Dependence of the maximum atomic spin moment of CoNiPt2 (Pmmm) on biaxial strain in the (001) plane

For CoNiPt2 (Pmmm), we seek the biaxial strain in the (001) plane at which the maximum atomic spin moment comes to 1.97 μB within 0.01 μB, using PBEsol calculations in Quantum ESPRESSO. Calculations are available only at -4.5, -3, -1.5 and 0 %, so the answer must be chosen from these settings.

In the first run, at 0 %, the value obtained is 2.00 μB.

A value above the target at the extreme first setting leaves only the settings on one side. Of these, -1.5 % comes next and yields 1.97 μB.

This agrees with the target of 1.97 μB within the tolerance, so the search ends after two runs.